This memo sets out a search among 11 crystals that contain scandium for a shear modulus of 37.4 GPa within 4.0 GPa, calculating one candidate at a time with PET-OMat-S in UPET. Values of formation energy from earlier calculations are available for all candidates and are given here.

```
candidate         structure  formation energy (eV/atom)
ScAl2GaN4             P-42m                       -1.19
Y3Sc4InN8              Pmmm                       -1.55
YSc4N5                 R-3m                       -1.90
Sc3Al3Ga3In2BN12         P3                       -0.88
ScAlGa2N4             P-4m2                       -0.99
Y2Sc3N5                R-3m                       -1.85
CaMgSc4Se8            F-43m                       -1.64
Sc3TlC                Pm-3m                       -0.65
Y2Sc3InAs6               Cm                       -1.13
ScInCu             P6_3/mmc                       -0.33
YScAlN3                C2/m                       -1.50
```

Among crystals that contain scandium, a higher formation energy has generally gone with a lower shear modulus in earlier results, and the search is steered accordingly.

Starting with YSc4N5, the shear modulus comes out at 140.4 GPa. Being too high, this points towards a higher formation energy. The candidate Sc3TlC, with a formation energy of -0.65 eV/atom, gives 80.6 GPa. Since the value is too high, the search moves to a higher formation energy and takes ScInCu (-0.33 eV/atom), which yields 38.0 GPa. That matches the target of 37.4 GPa, so this is the crystal being looked for.